This section seeks, among 14 crystals of space group P3m1, a crystal whose maximum zone-centre phonon frequency without LO shift equals 335.7 cm⁻¹ to within 40.0 cm⁻¹, with each candidate calculated in turn using PBEsol as implemented in VASP. For each of the candidates, the volume per atom is known from previous calculations, as summarised in the table that follows.

```
candidate     volume per atom (Å³)
Ca2SbI                        37.7
Ga2AsN                        16.6
TiNbN                         12.7
Mn2TeS                        25.1
HgSiCS                        15.7
CrWCN                          9.2
InNiAuSn                      19.2
In6Sb2AsP3                    28.8
In3BN4                        13.1
BaSnCO                        20.3
CoRh                          12.2
YCuTe2                        27.1
CaAlSiH                       16.8
Al2Ga4Sb3As3                  25.7
```

For crystals of space group P3m1, earlier results indicate that a larger volume per atom mostly comes with a lower maximum zone-centre phonon frequency without LO shift. This relation is used to direct the search.

The search begins with Ga2AsN, whose maximum zone-centre phonon frequency without LO shift comes out as 549.4 cm⁻¹. Since this is too high, a crystal with a larger volume per atom is taken next: BaSnCO, with a volume per atom of 20.3 Å³, which gives 491.3 cm⁻¹. Drawing a straight line through the two most recent results places the target near a volume per atom of 30.2 Å³, so In6Sb2AsP3, the closest of those left at 28.8 Å³, is calculated next and yields 309.7 cm⁻¹. This crystal is therefore the one that was sought, and the search ends here.